Aim: find the biaxial strain in the (0001) plane at which Ba6NaLiN2 (P-6m2) has a mean nearest-neighbour distance of 3.0612 Å, within 0.0020 Å, using RPBE in SIESTA. Calculations can be done at 0, +1, +2 and +3 % and at no other settings.

Starting at 0 % gives 3.0281 Å. Stretching a crystal usually moves its atoms apart. With the current value too low, the next setting is +2 %, which yields 3.0511 Å.

From the last two runs, a straight line points to about +2.9 %. Running at the nearest setting, +3 %, gives 3.0622 Å. That is close enough to the target of 3.0612 Å, and the search stops after three runs.